### The biaxial strain in the (001) plane at which GeSnO2 (P4mm) reaches a target band gap

At which biaxial strain in the (001) plane does the band gap of GeSnO2 (P4mm) come to 0.57 eV, within 0.03 eV? We determine this with LDA in FLEUR. The crystal structures come from an earlier relaxation with rVV10. Only the settings -4.5, -3, -1.5 and 0 % are open to calculation.

Our first run uses −1.5 % and returns 0.73 eV. The result exceeds the target, but one run alone does not indicate the direction. A second run at 0 % gives 0.90 eV. The last two runs, joined by a straight line, point to about −2.9 %. At −3 %, the nearest available setting, the result is 0.56 eV. This meets the target: at −3 %, the result is 0.56 eV, after three runs in total.